Calculations with PBEsol in the unnamed code are carried out on 12 crystals of space group P2/m, one at a time, to find one with a Debye temperature of 223 K, within 20 K. The known values of mean atomic mass for the candidates are given below.

```
candidate,mean atomic mass (u)
SrCaMg4Sb4,71.2
Al5Co,32.3
LaLuF6,53.5
BaSrMg4Sb4,80.9
SiGeSn2O8,38.8
ZrVMo2,83.5
Pb2SeS,131.4
HfVMo2,105.3
TaMoAs4,96.1
ZrHfMo2N4,64.7
WMo3N4,66.0
AlGaCu2O4,36.0
```

The selection of candidates is guided by earlier results for crystals of space group P2/m, in which a higher mean atomic mass mostly goes with a lower Debye temperature. The first calculation is carried out for BaSrMg4Sb4 and yields a Debye temperature of 258 K. Being above the target, this result points to a crystal with a higher mean atomic mass. TaMoAs4, whose mean atomic mass is 96.1 u, gives 404 K. The calculation for TaMoAs4 moves the result away from the target. Since this contradicts the rule of thumb, the mean atomic mass cannot be the only relevant factor. The search proceeds with the remaining candidates. Being above the target, this result points to a crystal with a higher mean atomic mass. Pb2SeS, whose mean atomic mass is 131.4 u, gives 218 K. This crystal meets the criterion, and no further candidates need to be examined.